To find the strain along [100] under uniaxial stress at which Ba2TiSnO6 (P4/mmm) had a band gap of 2.05 eV, within 0.01 eV, a series of PBEsol calculations was run in SIESTA 5.4.2. The calculations were restricted to the settings 0, +1, +2 and +3 %, and no other values were accessible.

A first run was made at 0 % and gave 2.12 eV.

Since the first run was at the limit of the range and gave too high a value, every remaining candidate lay on one side of it. The following run used +2 % and returned 1.98 eV.

Drawing a straight line through the last two results placed the target near +1.0 %. The closest setting available was +1 %, and it gave 2.05 eV.

That value was close enough to 2.05 eV, and no further runs were made. In total the search took three runs.